# Identifying a crystal with a chosen volume per atom among crystals of space group R3

We search 11 crystals of space group R3 for one with a volume per atom of 22.195 Å³ to within 0.400 Å³, computing each candidate in turn with r2SCAN in VASP.

For all candidates, the mean atomic mass is available beforehand:

| candidate | mean atomic mass (u) |
|---|---|
| Cd2Ge2N3Cl3 | 51.85 |
| Si3Sn3N8 | 39.46 |
| Rh3IrSb4Se4 | 108.66 |
| Ti2FeNiO6 | 30.63 |
| Ga7As6P | 69.18 |
| Ir3RuSi3Ge | 104.33 |
| NaLiTaNbO6 | 39.98 |
| InCuGeSnO6 | 46.57 |
| NaTi2BiO6 | 42.37 |
| CuAgAu4Sn6 | 139.30 |
| Ni4P3S5 | 40.67 |

The choice of the next candidate follows a trend seen in earlier results for crystals of space group R3: a higher mean atomic mass mostly accompanies a larger volume per atom.

The first candidate is NaTi2BiO6, with a volume per atom of 11.745 Å³. The value is too low. Next comes CuAgAu4Sn6, with a higher mean atomic mass of 139.30 u, giving 22.321 Å³. With the target of 22.195 Å³ met, this crystal is the one sought, found after two runs.